We need the pressure that brings the density of Ga2Se3 (R-3c) to 5.900 g/cm³, within 0.008 g/cm³. Runs are made with PBEsol in VASP. Runs are possible at 0, 0.5, 1 and 2 GPa only.

First run, at 0 GPa: 5.877 g/cm³. It is known that pressure raises the density. The value is too low, so 1 GPa is the next setting. It gives 5.954 g/cm³. By a straight line through the last two results, the target lies at about 0.30 GPa. Closest setting: 0.5 GPa. It gives 5.915 g/cm³. The search ends without a match. 0 GPa and 0.5 GPa are neighbours, and their results bracket 5.900 g/cm³. Both miss the tolerance. The closest is 0.5 GPa at 5.915 g/cm³. Linear interpolation puts the target near 0.30 GPa.